The aim is to find the pressure that brings the change in volume per atom of Nb2SiC (Pmmn) to −2.25 % within 0.30 %. We calculate this with PBE in VASP 6.6.1. We compute this quantity only at 4, 8, 12 and 16 GPa.

A first calculation at 8 GPa gives −3.92 %. Being too low, this result needs a second run to indicate the direction. At 16 GPa, we obtain −7.15 %. Drawing a straight line through the two latest results places the target at about 3.9 GPa. At the nearest setting, 4 GPa, we find −2.07 %. This meets the target: 4 GPa gives −2.07 %.